**Search for the biaxial strain in the (100) plane that gives Zr5Te2Se2 (C2/m) the wanted mean nearest-neighbour distance**

Calculations with LDA (VASP 6.6.1) were used to establish which biaxial strain in the (100) plane brings the mean nearest-neighbour distance of Zr5Te2Se2 (C2/m) to 2.764 Å, with a tolerance of 0.001 Å. Only the settings -1, 0, +1 and +2 % were accessible in the calculations.

The search begins at 0 %, where the result is 2.771 Å.

Because stretching a crystal usually moves its atoms apart, a result that is too high points to -1 % as the next setting. That run gives 2.764 Å.

Since this is within the tolerance, no further runs are needed, and the search is complete after two runs.